### The Young's modulus across crystals of space group C2/m that contain molybdenum: a search for one value

Our goal is a Young's modulus of 68.2 GPa, within 10.0 GPa, among 11 crystals of space group C2/m that contain molybdenum. We compute the Young's modulus of one candidate after another with SevenNet-0 in SevenNet.

The table lists the volume per atom of every candidate, taken from earlier calculations.

| candidate | volume per atom (Å³) |
|---|---|
| Ti2CuMo9 | 15.52 |
| HfTi2MoO8 | 11.63 |
| WMo2N3 | 10.27 |
| VMoSi4 | 13.26 |
| Ta5MoC6 | 11.14 |
| Hf2V2WMo | 17.40 |
| Zr2V2WMo | 17.65 |
| WMoSi4 | 13.68 |
| HfW3Mo2N6 | 10.42 |
| MoP2 | 14.69 |
| Ti2V2WMo | 16.14 |

The choice follows a trend seen in earlier results for crystals of space group C2/m that contain molybdenum. Those with a larger volume per atom mostly have a lower Young's modulus.

First we calculate WMoSi4, which gives a Young's modulus of 159.8 GPa.

That is too high, so we turn to a crystal with a larger volume per atom: Ti2V2WMo, with 16.14 Å³. It gives 85.0 GPa.

A straight line through the last two results puts the target at a volume per atom of about 16.69 Å³. Of the candidates left, Hf2V2WMo comes nearest (17.40 Å³), and it gives 73.7 GPa.

With this crystal the search is complete after three runs, since it is the one we are looking for.